## Finding the biaxial strain in the (001) plane that gives CoSe (P4/nmm) a chosen density

At which biaxial strain in the (001) plane does the density of CoSe (P4/nmm) reach 6.71 g/cm³, within 0.01 g/cm³? Calculations with PBE+D3(BJ) in VASP answer this. The choice is limited to -2, -1, 0, +1 and +2 %, since these are the only settings at which runs can be made.

A first run is made at 0 %. It gives 6.78 g/cm³.

Here the value is too high, and stretching a crystal usually lowers its density. This points to +2 % as the next setting, which yields 6.71 g/cm³.

The result lies within the tolerance, and the search stops here.